### The minimum direct gap of C (diamond) and the pressure needed to reach a given value

We now ask at which pressure the minimum direct gap of C (diamond) reaches 7.944 eV, to within 0.010 eV, and we answer this with calculations using non-SCC DFTB in DFTB+. Here the choice is limited: a run can be performed at 0, 4, 8 and 12 GPa, and at no other setting.

The first run, at 0 GPa, gives 7.756 eV. A value that is too low at an end of the range tells us which way to go, since settings exist on one side only. The next step is 8 GPa, and this run gives 7.887 eV. A straight line through the last two runs reaches the target at about 11.5 GPa. The nearest available setting is 12 GPa, which gives 7.950 eV. The result therefore lies close enough to the target of 7.944 eV, and we stop after three runs.